The task is to find the share of N replaced by P at which ScGaN2 (P4/mmm) has a volume per atom of 18.5 Å³, within 0.4 Å³. The runs use PBE in VASP 6.6.1. Runs can be made only at 0, 25, 50, 75 and 100 %. Settings in between cannot be run.

A first calculation at 75 % yields 16.6 Å³. This is too low. One run does not show the direction. A second run at 50 % gives 14.9 Å³. The value moved away from the target. A run on the other side, at 100 %, gives 18.5 Å³. The result is close enough to the target 18.5 Å³. No further run is needed.